### Target band gap of CsGaS2 (C2/c) and the corresponding share of S replaced by Te

The aim is to establish, by PBE calculations in GPAW, the share of S replaced by Te at which the band gap of CsGaS2 (C2/c) equals 2.801 eV to within 0.100 eV. Only the settings 0, 25, 50, 75 and 100 % are available for calculation.

Starting at 75 %, the value obtained is 1.669 eV.

The value is below the target. With only one point the direction is unknown, so we tried 25 %, which gives 2.475 eV.

On a linear estimate the target lies at roughly 5 %, so the next run was at 0 %. It gives 2.998 eV.

The search ends without a match. Settings 0 % and 25 % are adjacent and bracket the target of 2.801 eV, yet both fall outside tolerance. 0 % comes closest with 2.998 eV, and linear interpolation places the target at roughly 9 %.